Tuning the volume per atom of TiSi2 (Fddd) by share of Ti replaced by Ta

Exercise: at which share of Ti replaced by Ta does the volume per atom of TiSi2 (Fddd) reach 14.18 Å³, within 0.02 Å³? Calculations with SCAN+rVV10 in VASP 6.6.1 answer this. We may compute the crystal at 0, 25, 50, 75 and 100 % and at no other setting.

A first run at 50 % yields 14.08 Å³. Too low. A single run does not tell the direction, so we try 100 % as well and get 14.34 Å³. The last two runs, joined by a straight line, meet the target at about 69 %. At 75 %, the nearest setting, the result is 14.17 Å³. The result meets the target 14.18 Å³ within the tolerance, so no further run is needed.

The runs are listed below in the order in which they were made.

```
share replaced (%)  volume per atom (Å³)
50                                 14.08
100                                14.34
75                                 14.17
```